**Crystals that contain niobium with a given density**

This entry searches 10 crystals that contain niobium for a density of 11.2 g/cm³ within 0.3 g/cm³. Each candidate is calculated in turn with PBEsol in GPAW 26.7.0.

For every candidate the mean atomic mass is available beforehand:

```
candidate   structure  mean atomic mass (u)
NbP         NiAs type                    62
NbWAs2P2           Cm                    81
TaNbB2         P2_1/m                    74
Nb2SnPb3O9      P-3m1                    71
ScNbPt2          Amm2                   132
TaNbN2          P-3m1                    75
ScNbFe2Mo2       Imm2                    74
ZrNb2CN2       I4/mmm                    53
Sr2NbAlO6      P4/mmm                    39
NbMoO5           I4mm                    38
```

The candidates are crystals that contain niobium. Earlier results for crystals that contain niobium indicate that a higher mean atomic mass mostly comes with a higher density, and this guides which candidate is tried. A first calculation for ScNbPt2 yields 13.0 g/cm³. The result exceeds the target. Next is TaNbN2, whose mean atomic mass is lower at 75 u, and it gives 11.8 g/cm³. The next candidate, Nb2SnPb3O9, has a lower mean atomic mass of 71 u and gives 7.9 g/cm³. Below target, so a higher mean atomic mass is needed. TaNbB2, at 74 u, gives 11.0 g/cm³. This crystal is the one that was looked for. No further candidates are checked.